# Matching a specified formation energy among crystals of space group Cm

This search determines which of 10 crystals of space group Cm reaches a formation energy of −0.6242 eV/atom within 0.0700 eV/atom. The formation energy is obtained with LDA in SIESTA 5.4.2, for one candidate per run.

Table: mean nearest-neighbour distance of each candidate, taken from earlier calculations.

```
candidate	mean nearest-neighbour distance (Å)
Al3SbAs2	2.484
Al2GaInN4	1.917
Ge2BiSb3Te8	2.975
Ga2SbN	2.138
Ga4In2Se3S3	2.411
In4CoAg6Au	2.789
Nb4TeSe4S3	2.516
Cu4GeSnTe6	2.549
TaNb3O10	1.915
Ir2WMoO10	1.874
```

For crystals of space group Cm, earlier results indicate that mean nearest-neighbour distance and formation energy mostly rise together: a larger mean nearest-neighbour distance goes with a higher formation energy. This relation is used to select candidates. The search begins with In4CoAg6Au, which gives 0.0111 eV/atom. To lower the result, Cu4GeSnTe6 is chosen, whose mean nearest-neighbour distance is smaller (2.549 Å). Its value is 0.0737 eV/atom. Cu4GeSnTe6 moves the result in the wrong direction. The rule based on mean nearest-neighbour distance does not hold in this case, and the search is continued. Since the value exceeds the target, the search moves to a smaller mean nearest-neighbour distance. Ga4In2Se3S3, at 2.411 Å, gives −0.6211 eV/atom. This crystal is the one sought, and the search ends.